Calculations with SOGGA, run in VASP, are used to find the share of Mn replaced by Re that gives Mn2Al (I4/mmm) a lattice parameter c of 9.265 Å within 0.040 Å. Runs can be carried out at the following settings only: 0, 25, 50, 75 and 100 %.

The initial run at 25 % gives a value of 9.065 Å. The result falls short of the target. To find which way to go, a further run is made at 0 %, which gives 8.820 Å.

From a straight line through the last two points, about 45 % is expected to meet the target. The nearest setting is 50 %, and it gives 9.257 Å. This is within the tolerance, and the search ends here.